**Finding the strain along [001] under uniaxial stress that gives WSnO5 (Pm) a target band gap**

Which strain along [001] under uniaxial stress brings the band gap of WSnO5 (Pm) to 0.707 eV, within 0.010 eV? PBE calculations in VASP 6.6.1 give the answer. Calculations can be done at -3.6, -2.4, -1.2 and 0 % and at no other settings.

The search starts at 0 %, which gives 0.516 eV. The opening run took the outermost setting and fell short of the target. This leaves a single direction open. Moving to -1.2 % gives 0.581 eV. A straight line through the last two runs reaches the target at about -3.5 %. The nearest available setting, -3.6 %, gives 0.708 eV. The target, 0.707 eV, is reached within tolerance, so the search ends here after three runs.